At which pressure does the lattice parameter c of HfPbSO2 (P4/mmm) reach 4.93 Å, within 0.01 Å? We answer this with calculations using PBEsol in VASP 6.6.1. For this question, the set of allowed settings is fixed: 0, 2.5, 5, 7.5 and 10 GPa.

We start at 2.5 GPa. The result is 5.05 Å. The next run uses 7.5 GPa and gives 4.96 Å. This choice follows from two facts: the value so far is too high, and pressure usually shortens the lattice parameters. A straight line through the last two runs reaches the target at about 9.2 GPa. The nearest available setting is 10 GPa, and it gives 4.93 Å. The value is close enough to the target of 4.93 Å, so no further run is needed.

All runs from this section are collected in the following table, in the order they were carried out.

\begin{tabular}{lr}
\hline
pressure (GPa) & c (Å) \\
\hline
2.5 & 5.05 \\
7.5 & 4.96 \\
10 & 4.93 \\
\hline
\end{tabular}